### Matching a target formation energy among crystals of space group C2/m

The target was a formation energy of −0.569 eV/atom, within 0.100 eV/atom, among 14 crystals of space group C2/m. Each candidate was calculated separately with PBE in Quantum ESPRESSO 7.5. The known values of mean atomic mass for the candidates were:

| candidate | mean atomic mass (u) |
|---|---|
| FeNiO2 | 37 |
| ZrRuPb2O6 | 70 |
| CdSbS2Br | 76 |
| Si6GeSnO16 | 26 |
| Sr2ZrSnO6 | 48 |
| HfTaNb2N4 | 75 |
| ZrTiO4 | 34 |
| LaMg2TaO6 | 46 |
| Ba2SO5 | 48 |
| FeRuSb2O6 | 50 |
| WMo5N6 | 62 |
| In2Si2O7 | 36 |
| LaY3Al8 | 52 |
| NbReSi4 | 65 |

Among crystals of space group C2/m, a higher mean atomic mass had mostly gone with a higher formation energy in earlier results, and the candidates were chosen accordingly.

First, WMo5N6 was calculated, giving −0.384 eV/atom. Since the value was above the target, the search moved to a lower mean atomic mass with LaY3Al8, at 52 u, which gave −0.520 eV/atom. The result matched the target of −0.569 eV/atom within the tolerance, so this crystal was the one sought.